The task is to pick out, from 12 crystals that contain aluminium, a crystal whose formation energy is -0.2302 eV/atom within 0.0400 eV/atom. Each candidate is calculated in turn with PBEsol, using Quantum ESPRESSO.

Here is the mean nearest-neighbour distance of each candidate, as known from earlier calculations:

```
candidate    structure  mean nearest-neighbour distance (Å)
AlIn2P3          P-3m1                                2.624
Al2NiAg        Heusler                                2.614
ScAl2Ga3N6        P31m                                1.928
Al2GaBiAs2       I-4m2                                2.522
Al3InAsP3         Pmm2                                2.407
AlGa5P6           P3m1                                2.354
AlCdHgPd            Pm                                2.639
Sc3Al3GaBN8         Pm                                1.845
BaNbAl2O6        I-42m                                2.015
SrAl2           P6/mmm                                2.906
Al3CoNiRh         P3m1                                2.474
Al3Ga2BN6         P31m                                1.771
```

For crystals that contain aluminium, earlier results suggest that the mean nearest-neighbour distance and the formation energy mostly rise together: a larger mean nearest-neighbour distance tends to mean a higher formation energy. I chose the candidates with this in mind.

The first calculation, for AlGa5P6, gave -0.4276 eV/atom. The result lies below the target. The next candidate was Al3CoNiRh, with a larger mean nearest-neighbour distance of 2.474 Å, and it gave -0.7296 eV/atom. Against the rule of thumb, Al3CoNiRh took the result further from the target. So the mean nearest-neighbour distance is only part of the picture, and the search continues. Since the result is below the target, I moved to a larger mean nearest-neighbour distance and took AlCdHgPd (2.639 Å), which gave -0.2605 eV/atom. That matches the target of -0.2302 eV/atom within the tolerance, so this is the crystal I was looking for. It took three runs to find it.